### Picking from crystals of space group P6_3/mmc the crystal closest to a target band gap

Target: a band gap of 0.88 eV, give or take 0.07 eV. Candidates: 9 crystals of space group P6_3/mmc. Method: PBE+D3 in SIESTA, one crystal per run. Known mean nearest-neighbour distances of the candidates, from earlier calculations:

| candidate | mean nearest-neighbour distance (Å) |
|---|---|
| InTe | 2.84 |
| SrAgAs | 2.87 |
| InSe | 2.69 |
| AlInO3 | 1.96 |
| AlCuO2 | 1.89 |
| Li3Sb | 2.66 |
| Li3P | 2.45 |
| InCuO2 | 1.94 |
| LuInO3 | 2.16 |

For crystals of space group P6_3/mmc, earlier results point one way: a larger mean nearest-neighbour distance mostly comes with a smaller band gap. The choice of candidate follows this.

1. We start with Li3P, which gives 0.69 eV.
2. Too low, so we go to a smaller mean nearest-neighbour distance: AlInO3 (1.96 Å), which gives 2.09 eV.
3. Too high. So next a crystal with a larger mean nearest-neighbour distance: LuInO3, whose mean nearest-neighbour distance is 2.16 Å. It gives 1.69 eV.

After three runs, the search ends without a match. The rule behind the search, together with the results, puts the mean nearest-neighbour distance of the wanted crystal between 2.16 Å and 2.45 Å, and no candidate we have not yet tried lies in that interval. The nearest result was for Li3P, with 0.69 eV.